# Finding a crystal with a chosen volume per atom among crystals that contain yttrium

The question here is which of 13 crystals that contain yttrium has a volume per atom of 11.09 Å³, within 0.70 Å³. We calculate the volume per atom for one candidate at a time, using r2SCAN in VASP.

We start from the known mean atomic mass of each candidate, listed here.

```
candidate          mean atomic mass (u)
YAlIn2O6 (R3)                        44
Y3Al3Ga2N8 (P3m1)                    37
YAgS2 (R-3m)                         65
Y2GaN3 (I4/mmm)                      48
Cs2NaYBr6 (Fm-3m)                    86
YScB2S6 (R-3)                        35
Y4InAgHg2 (R-3m)                    122
YAlPd (P-62m)                        74
YAlIn2N4 (Cmmm)                      50
Y5Sn3 (P6_3/mcm)                    100
Y2GaInO6 (R3)                        46
LuYTa2O8 (C2)                        63
YScAl2N4 (R-3m)                      30
```

Earlier results suggest a useful rule for crystals that contain yttrium: those with a higher mean atomic mass mostly have a larger volume per atom. The search followed this rule.

First we calculate YAlPd and obtain 19.90 Å³.

To bring the value down, we take YAlIn2O6, which has a lower mean atomic mass (44 u). This gives 12.05 Å³.

A straight-line estimate through the latest two results gives a mean atomic mass of about 40 u. Of the candidates not yet calculated, Y3Al3Ga2N8 lies nearest, at 37 u, and yields 13.41 Å³.

Against expectation, Y3Al3Ga2N8 took us further from the target. The mean atomic mass is clearly not the only factor, so we keep searching. Since the value is too high, the next choice is YScAl2N4, with a lower mean atomic mass of 30 u. Its result is 10.61 Å³.

This is the crystal we were looking for, so the search ends here.